Which pressure yields the wanted lattice parameter c in LuNbSiGeO8 (I-4m2)

Which pressure gives LuNbSiGeO8 (I-4m2) a lattice parameter c of 5.975 Å? A deviation of up to 0.002 Å is accepted. The lattice parameter c is calculated with PET-OMAD-S in UPET. Calculations can be done for 0, 2, 4 and 8 GPa and for no other setting.

A first calculation at 0 GPa gives 6.022 Å. The result is too high, and pressure usually shortens the lattice parameters. So 2 GPa is the next setting. It yields 6.010 Å.

Assuming a straight line through the last two runs, the target falls at about 7.8 GPa. The nearest setting, 8 GPa, gives 5.974 Å. Close enough to the target of 5.975 Å. The search ends after three runs.